At which strain along [0001] under uniaxial stress does the density of HfFe2 (P6_3/mmc) come to 11.465 g/cm³, within 0.006 g/cm³? Calculations with PET-OMat-S in UPET 0.3.1 answer the question. Runs exist only at the following settings: 0, +0.75, +1.5 and +2.25 %.

The search begins at 0 %, which gives 11.545 g/cm³. The current value is too high, and stretching a crystal usually lowers its density. The search therefore continues with +0.75 %, where it finds 11.505 g/cm³. A straight line through the two latest runs hits the target at roughly +1.50 %. At +1.5 %, the nearest available setting, the result is 11.467 g/cm³. That matches the target of 11.465 g/cm³ within the tolerance, and the search ends after three runs.